Thickness of a film with (110) faces needed for a given work function in TaNbC2 (P4/mmm)

The work function of TaNbC2 (P4/mmm) is to be brought to 3.43 eV, within 0.01 eV, by varying the thickness of a film with (110) faces. Each run is a PBEsol calculation in Quantum ESPRESSO. Only the settings 4.4, 6.7, 8.9 and 11.1 Å are available for runs.

At 8.9 Å the first run gives 3.60 eV. The value is above the target, but one run cannot show the direction. At 6.7 Å the result is 3.57 eV. The step helped but did not reach the target. A run further on, at 4.4 Å, yields 3.44 eV. This matches the target of 3.43 eV within the tolerance, so the search ends after three runs.